### Adjusting the share of In replaced by Ga to set the mean nearest-neighbour distance of In4Te2SeS (Cm)

For In4Te2SeS (Cm), the aim was to find the share of In replaced by Ga at which the mean nearest-neighbour distance came to 2.5210 Å, to within 0.0100 Å. This was done by calculations with MACE-MPA-0+D3(BJ), using MACE. Calculations could be performed at 0, 25, 50, 75 and 100 %, and at these settings alone.

The search began at 100 %, where the value came out at 2.4811 Å. The opening run sat at the limit of the available settings and fell short of the target. With every remaining setting lying on one side, 50 % followed and gave 2.5549 Å. A straight line through the two most recent runs met the target at roughly 73 %. Since 75 % was the nearest available setting, it was taken next. It gave 2.5263 Å. Since the value was within the tolerance, the search concluded, having required three runs in all.